## Step by step: reaching a chosen surface energy in In2B (Pnnm) by changing the thickness of a film with (001) faces

Using PBE in Quantum ESPRESSO 7.5, we calculate the surface energy of In2B (Pnnm) at several settings of the thickness of a film with (001) faces, looking for the one that gives 0.706 J/m² within 0.009 J/m². Runs are available at 3.8, 5.7, 7.6 and 9.5 Å and at no other settings.

We start at 3.8 Å and get 0.519 J/m². The value from the first run, made at the end of the range, is too low. The remaining settings all lie on one side, so 7.6 Å comes next. It yields 0.641 J/m². That was a step the right way but too small. Going on to 9.5 Å gives 0.703 J/m². This is within the tolerance of the target, so the search ends here after three runs.